Using PBEsol in VASP 6.6.1, I searched for the share of Se replaced by S at which Ag4TeSe5 (I4/m) has a mean nearest-neighbour distance of 2.6400 Å, within 0.0030 Å. My runs can be set up at 0, 40, 60, 80 and 100 % and nowhere else.

The first run, at 100 %, gives 2.5952 Å. The first run was at an extreme setting and gave a value that was too low. Only settings on one side of it remain, so I continued with 80 %, which gives 2.6063 Å. Drawing a straight line through the last two points puts the target at about 19 %. At 0 %, the closest available setting, the result is 2.7155 Å. A straight line through the last two runs reaches the target at about 55 %. The nearest setting available is 60 %, which gives 2.6383 Å. I accepted this value, since it lies within the tolerance, and made no further runs.